Which of 8 crystals of space group Pmm2 that contain arsenic has a mean nearest-neighbour distance of 2.564 Å, within 0.010 Å, is determined by calculating the mean nearest-neighbour distance for one candidate at a time with LDA in CP2K 2026.2.

For every candidate, the mean atomic mass is available in advance, as listed here.

| candidate | mean atomic mass (u) |
|---|---|
| Al2In2SbAsP2 | 67.78 |
| In4SbAs3 | 100.73 |
| Co2Ni2As3P | 61.37 |
| GaIn3As3P | 83.74 |
| AlInSbAs | 84.62 |
| Al6Sb2As3P | 55.10 |
| GaInAsP | 72.61 |
| Al2GaBAs4 | 54.27 |

For crystals of space group Pmm2 that contain arsenic, earlier results indicate that the mean nearest-neighbour distance is mostly larger where the mean atomic mass is higher. Candidates are chosen accordingly. Calculation of the first candidate, Al2GaBAs4, yields 2.320 Å. As the last value lies below the target, AlInSbAs, with a higher mean atomic mass of 84.62 u, follows. It yields 2.562 Å. This crystal is therefore the one sought, and the search ends after two runs.